Locating a wanted electron affinity among films with (001) faces that contain oxygen

One candidate at a time, PBE calculations in VASP 6.6.1 give the electron affinity of 10 films with (001) faces that contain oxygen, with the aim of reaching 5.20 eV within 0.10 eV. The crystal structures had been relaxed with PBEsol before these calculations.

Earlier calculations provide the band gap for every candidate, as listed in the table.

| candidate | crystal structure | film | band gap (eV) |
|---|---|---|---|
| ScTaO4(001) | C2/m | 6.5 Å | 3.9 |
| TiO2(001) | I4_1/amd | 4.8 Å | 1.8 |
| LaNbO4(001) | I4_1/a | 8.6 Å | 3.9 |
| HfO2(001) | rutile | 4.8 Å | 2.5 |
| ScNbO4(001) | P2/c | 7.6 Å | 2.8 |
| Hf3V2O10(001) | – | 8 Å, V at the surface | 0.8 |
| SnSO(001) | P2_13 | 11.5 Å | 1.1 |
| TiSiO4(001) | P2_1 | 4.8 Å | 0.9 |
| ZrHfO4(001) | P2_1/c | 5.4 Å | 3.6 |
| ZrO2(001) | – | 8 Å, O at the surface | 4.0 |

Since earlier results for films with (001) faces that contain oxygen show that those with a larger band gap mostly have a smaller electron affinity, the band gap of each candidate offered a guide to where its electron affinity would lie.

The first candidate is ZrO2(001), and its electron affinity comes out as 3.14 eV.

The result lies below the target. The next candidate therefore has a smaller band gap: SnSO(001), at 1.1 eV, which gives 5.14 eV.

With this, the search has found the crystal it was looking for after two runs.